The problem is to find which of 11 crystals of space group Pmn2_1 has a formation energy of -0.8074 eV/atom, within 0.0200 eV/atom. The formation energy is calculated with LDA in VASP, for one candidate at a time. The table below lists the mean nearest-neighbour distance of the candidates, as obtained in earlier calculations.

| candidate | mean nearest-neighbour distance (Å) |
|---|---|
| AlNi2Bi | 2.46 |
| NbWCN | 2.17 |
| GaAlN2 | 1.90 |
| CoNiSiGe | 2.26 |
| PtIrGe2 | 2.46 |
| ZrPtSi2 | 2.56 |
| NiPdSiGe | 2.36 |
| NiPtGe2 | 2.41 |
| WSe2 | 2.53 |
| Al2AsN | 2.02 |
| NiPtSi2 | 2.33 |

Earlier results for crystals of space group Pmn2_1 show that those with a larger mean nearest-neighbour distance mostly have a higher formation energy as well. This guides the choice of the next candidate.

We begin with Al2AsN, for which the calculation gives -0.8506 eV/atom. The result falls short of the target. We therefore turn to NbWCN, whose mean nearest-neighbour distance is larger at 2.17 Å, and obtain -0.8196 eV/atom. The value is within the tolerance of the target, and this crystal is the one sought.